Finding the share of Te replaced by S that gives Zn2TeSe (P2) a target density

Here we search for the share of Te replaced by S that brings the density of Zn2TeSe (P2) to 5.362 g/cm³ within 0.040 g/cm³, using PBEsol in the unnamed code. Only 0, 33.3, 66.7 and 100 % can be chosen as settings for a run.

The first run, at 66.7 %, gives 5.690 g/cm³. Too high. With only one point we do not yet know which way to move, so we run at 0 % and get 6.205 g/cm³.

We went the wrong way, so the next run is at 100 % instead. It gives 5.370 g/cm³. With this, we are within the tolerance of the target, and no further runs are needed.